A target mean nearest-neighbour distance of 2.5738 Å for Cu5AuSn6 (P-3m1), within 0.0030 Å, is approached by varying the pressure, with each run computed using PBEsol in VASP 6.6.1. The search was confined to the discrete settings 0, 2, 4 and 8 GPa.

The search is started at 0 GPa, where 2.6012 Å is obtained. The value obtained so far was too high. Since pressure usually brings the atoms closer together, the search was moved to 4 GPa, where 2.5664 Å was obtained. Since the target lies between the results at 0 GPa and 4 GPa, a run at 2 GPa is performed next, yielding 2.5830 Å. No setting meets the tolerance. The neighbouring settings 2 GPa and 4 GPa give results either side of the target of 2.5738 Å, but neither lies close enough. The nearer is 4 GPa, with 2.5664 Å, and a straight line between the two results reaches 2.5738 Å at about 3.1 GPa.